The task is to find the biaxial strain in the (001) plane at which TaNbO5 (Cm) has a mean nearest-neighbour distance of 1.852 Å, within 0.001 Å. I use PBE calculations in CP2K for it. I can run the calculations at -2.25, -1.5, -0.75 and 0 % and at no other settings.

The first run, at -0.75 %, gives 1.861 Å. The value so far is too high. Since stretching a crystal usually moves its atoms apart, I move to -2.25 %, which gives 1.851 Å. It falls within the tolerance, which ends the search after two runs. By interpolation between the runs, the value would be exactly 1.852 Å at about -2.100 %.